The aim here is to find the pressure that gives Ca2TaSbO6 (I4/m) a lattice parameter c of 8.276 Å within 0.003 Å. All calculations were done with r2SCAN+D3(BJ) in the unnamed plane-wave code. Only 0, 2, 4 and 6 GPa can be used as settings.

Starting at 0 GPa, I obtain 8.296 Å. The value so far is too high. Since pressure usually shortens the lattice parameters, I moved to 4 GPa, which gave 8.255 Å.

A linear estimate from the last two points gives about 2.0 GPa, so I chose the nearest available setting, 2 GPa. This yields 8.275 Å. That is close enough to the target of 8.276 Å, and no further runs were needed.

I summarize every run from this section in the following table, in the order in which it was made.

```
pressure (GPa)  c (Å)
0               8.296
4               8.255
2               8.275
```